Target: an effective electron mass of 0.21 mₑ, within 0.03 mₑ, among 15 crystals that contain potassium. Candidates are computed in turn with r2SCAN in the unnamed plane-wave code.

From earlier calculations, the candidates have the following band gaps:

| candidate | band gap (eV) |
|---|---|
| K2BrClO6 (R3m) | 4.842 |
| KLaHf2O6 (Fm-3m) | 3.190 |
| KNa2AgO2 (I4mm) | 2.192 |
| K2PtCl4 (P4/mmm) | 2.166 |
| KScTi2O6 (Fm-3m) | 1.517 |
| K5Sr2Sb3 (I4/mmm) | 0.956 |
| K2PbO3 (Cmcm) | 1.658 |
| KBiO2 (R-3m) | 1.184 |
| KLaZr2O6 (P4/mmm) | 3.611 |
| K4HfCO6 (Imm2) | 3.825 |
| CsK3Na4Se4 (P-43m) | 2.262 |
| K2TaBiO6 (Fm-3m) | 1.138 |
| KNaNb2O6 (R3m) | 2.771 |
| K2TaAsO6 (Fm-3m) | 2.655 |
| K4CdP2 (R-3m) | 1.167 |

For crystals that contain potassium, earlier results suggest that the effective electron mass is mostly larger where the band gap is larger, so the choice follows the band gap.

1. The search starts with K2TaAsO6, which gives 0.36 mₑ.
2. The result is too high. Next comes CsK3Na4Se4, whose band gap is smaller (2.262 eV). It gives 0.31 mₑ.
3. From the last two results, a straight line points to a band gap near 1.476 eV. KScTi2O6 is nearest among those left, with 1.517 eV, and gives 0.62 mₑ.
4. KScTi2O6 breaks the rule of thumb and moves away from the target. Since band gap is not all that counts, the search goes on. To come down, the next choice is K5Sr2Sb3, whose band gap of 0.956 eV is smaller. It gives 0.20 mₑ.

The result meets the target of 0.21 mₑ, which ends the search with this crystal.